Which share of N replaced by P puts the electron affinity of BN (single layer) at 3.5 eV, allowing 0.2 eV either way? Runs with HSE06 in VASP provide the answer. The geometries used here were relaxed in advance with PBE. The calculations could be run only at 0, 25, 50, 75 and 100 %.

A first run at 100 % returns 4.0 eV. Starting at one end of the range gave a value above the target. The search can now only go in one direction. It continues with 75 %. The result there is 3.5 eV. That is within the tolerance, so the search ends here.